# The biaxial strain in the (0001) plane at which InCuAg2 (P3m1) reaches the mean nearest-neighbour distance I was after

For InCuAg2 (P3m1), I searched for the biaxial strain in the (0001) plane that sets its mean nearest-neighbour distance to 2.7308 Å, within 0.0006 Å, using PBEsol in GPAW 26.7.0. Only the following settings could be computed: -1.5, -0.75, 0, +0.75 and +1.5 %.

My first run, at +0.75 %, gives 2.7264 Å. Too low, but a single run does not show which way the value moves. A second run at 0 % gives 2.7306 Å. Since this is within the tolerance, there was no need for another run.